We calculate the mean nearest-neighbour distance of 9 crystals of space group Fm-3m one by one with MACE-MPA-0 in MACE until one reaches 2.0697 Å within 0.0400 Å.

The following table gives the known mean atomic mass for each candidate.

| candidate | mean atomic mass (u) |
|---|---|
| CaPb2TeO6 | 67.81 |
| Cs2CdFeSi6N6 | 42.91 |
| KNb2BiO6 | 52.99 |
| Ca2AlRuO6 | 30.42 |
| Ni3Sb | 74.46 |
| Mn3Al | 47.95 |
| LaMg3 | 52.96 |
| Sr2ZrTiO6 | 41.03 |
| Cd6Mo | 110.06 |

For crystals of space group Fm-3m, earlier results show that the mean nearest-neighbour distance mostly rises with the mean atomic mass, with a higher mean atomic mass giving a larger mean nearest-neighbour distance. This steers the search. We start with LaMg3, which gives 3.2308 Å. We are above the target and move to a lower mean atomic mass: Ca2AlRuO6, at 30.42 u, yields 2.0521 Å. The result identifies this crystal as the one sought, which completes the search.